Looking for a target maximum atomic spin moment among films with (110) faces that contain nickel

Here's the question. We have 12 films with (110) faces that contain nickel. Which one has a maximum atomic spin moment of 3.943 μB, within 0.090 μB? We calculate the maximum atomic spin moment with r2SCAN in VASP 6.6.1, one candidate at a time. The geometries here were relaxed with PBE first. These calculations used them as they were. The table below shows the density of states near the Fermi level for each candidate. We have these from earlier calculations.

```
candidate       crystal structure                     film  DOS within 0.2 eV of the Fermi level (states/eV per atom)
CoNiPt2(110)                 Pmmm                    4.4 Å                                                        1.0
Fe3Ni2(110)                I4/mmm                    7.1 Å                                                        1.0
CoNiCu(110)                  I4mm                    7.1 Å                                                        0.9
NiCuRu(110)                  I4mm                    7.3 Å                                                        1.0
FeNi2Pt(110)                 Pmmm                    4.2 Å                                                        0.8
MnNi(110)               CsCl type                    4.1 Å                                                        0.5
Fe2NiRu(110)               P4/mmm                    4.2 Å                                                        0.8
MnNiAs(110)          half-Heusler                    6.0 Å                                                        0.4
FeCoNi2(110)                 Pmm2                    4.1 Å                                                        0.8
Co2NiIr(110)                 Pmmm                    4.2 Å                                                        1.1
Ta5Fe4Ni6(110)                  –  11 Å, Fe at the surface                                                        0.7
NiMoSi(110)          half-Heusler                    9.9 Å                                                        0.8
```

Earlier results for films with (110) faces that contain nickel show a pattern. Those with a higher density of states near the Fermi level mostly have a smaller maximum atomic spin moment. We use that to pick the next candidate.

For FeNi2Pt(110), the maximum atomic spin moment is 3.297 μB. That's our starting point. That's below the target. We go for a lower density of states near the Fermi level: Ta5Fe4Ni6(110), with 0.7 states/eV per atom. Result: 2.508 μB. With Ta5Fe4Ni6(110) we drifted away from the target. So there's more to it than the density of states near the Fermi level. Let's continue. To bring the result up toward the target, we choose a lower density of states near the Fermi level: MnNiAs(110) with 0.4 states/eV per atom, giving 4.090 μB. Above target. Next is MnNi(110), whose density of states near the Fermi level is higher, at 0.5 states/eV per atom. We get 3.931 μB. So this is the crystal we were looking for.